We seek the share of Ga replaced by Al at which Ga4As3N (I-42m) has a lattice parameter c of 10.736 Å, within 0.007 Å. The calculations use PBE in VASP. The search is limited to the settings 0, 25, 50, 75 and 100 %.

A run at 75 % comes first. It returns 10.640 Å. This is too low. One run does not show which way to go. A second run at 50 % gives 10.694 Å. The linear estimate from the last two runs is about 31 %. We run the nearest setting, 25 %. The result is 10.717 Å. Draw a straight line through the last two points. It meets the target near 4 %. At 0 %, the closest setting, we get 10.752 Å. Setting 0 % and setting 25 % sit next to each other. Their results enclose 10.736 Å. Neither is within the tolerance. We report 0 %, which gives 10.752 Å. The target would be reached at about 11 % by linear interpolation.

All runs from the steps above are collected below in the order in which they were made.

```
share replaced (%)   c (Å)
75                  10.640
50                  10.694
25                  10.717
0                   10.752
```